The task is to determine the biaxial strain in the (0001) plane that brings the mean nearest-neighbour distance of Sn4TeS7 (R3m) to 2.5971 Å, allowing a deviation of 0.0006 Å. Each run is a PBEsol calculation in GPAW 26.7.0. Consider only -1, 0, +1 and +2 %, since runs at any other setting are not possible here.

Start with 0 %. The result is 2.5990 Å. The current result is too high. It is known that stretching a crystal usually moves its atoms apart. The search therefore moves to -1 %, which gives 2.5959 Å. No available setting meets the tolerance. The target 2.5971 Å falls between the results for -1 % and 0 %, which are adjacent settings. The closest result is 2.5959 Å, at -1 %. A straight line between the two results gives about -0.6 % for the target.